### Films with (100) faces with a given electron affinity

The search seeks, among 14 films with (100) faces, one with an electron affinity of 4.025 eV to within 0.100 eV, calculating each candidate in turn with PBE in CP2K.

Earlier calculations provide the band gap for every candidate, as shown below.

```json
[
  {"candidate": "HfO2(100)", "crystal structure": "P4_2/nmc", "film": "7.1 Å", "band gap (eV)": 3.930},
  {"candidate": "Sr2MgWO6(100)", "crystal structure": "I4/m", "film": "11.3 Å", "band gap (eV)": 2.068},
  {"candidate": "Pb6Te2SeS3(100)", "crystal structure": "C2/m", "film": "19.8 Å", "band gap (eV)": 0.386},
  {"candidate": "Al3AsP2(100)", "crystal structure": "Imm2", "film": "11.8 Å", "band gap (eV)": 1.210},
  {"candidate": "NbSi2BiO8(100)", "crystal structure": "I-4m2", "film": "10.3 Å", "band gap (eV)": 1.804},
  {"candidate": "KLaTi2O6(100)", "crystal structure": "I-42m", "film": "5.5 Å", "band gap (eV)": 2.965},
  {"candidate": "SiGe(100)", "crystal structure": "Pmma", "film": "4.0 Å, H-capped", "band gap (eV)": 2.212},
  {"candidate": "HfSiO4(100)", "crystal structure": "I-4m2", "film": "3.7 Å", "band gap (eV)": 3.756},
  {"candidate": "Al3Sb2P(100)", "crystal structure": "I-4m2", "film": "8.5 Å", "band gap (eV)": 0.709},
  {"candidate": "YNbO4(100)", "crystal structure": "P2_1", "film": "10.4 Å", "band gap (eV)": 2.821},
  {"candidate": "ZrTiO4(100)", "crystal structure": "C2/m", "film": "15.4 Å", "band gap (eV)": 1.931},
  {"candidate": "ZrSiO4(100)", "crystal structure": "I-4m2", "film": "9.3 Å", "band gap (eV)": 2.663},
  {"candidate": "ZrHfTi2O8(100)", "crystal structure": "Imm2", "film": "10.1 Å", "band gap (eV)": 1.720},
  {"candidate": "Mg2Zn3O5(100)", "crystal structure": "C2/m", "film": "3.4 Å", "band gap (eV)": 0.822}
]
```

Earlier results for films with (100) faces show that those with a larger band gap mostly have a smaller electron affinity, which guides the choice of candidates.

Calculation begins with Al3AsP2(100), whose electron affinity is 4.523 eV.

Too high, so the search turns to a larger band gap, choosing ZrHfTi2O8(100) (1.720 eV), which gives 5.456 eV.

ZrHfTi2O8(100) moves the result away from the target, so more than band gap matters. To lower the result, KLaTi2O6(100), with a larger band gap of 2.965 eV, is calculated next: 1.928 eV.

A straight line through the last two results puts the target at a band gap of about 2.225 eV. Of those left, SiGe(100) comes nearest (2.212 eV) and gives 2.564 eV.

Too low, so the search turns to a smaller band gap, choosing NbSi2BiO8(100) (1.804 eV), which gives 4.981 eV.

From the last two results, a linear estimate gives a band gap of about 1.965 eV. The closest candidate left is ZrTiO4(100) (1.931 eV), which gives 4.046 eV.

This meets the target of 4.025 eV within the tolerance, so the crystal is the one looked for.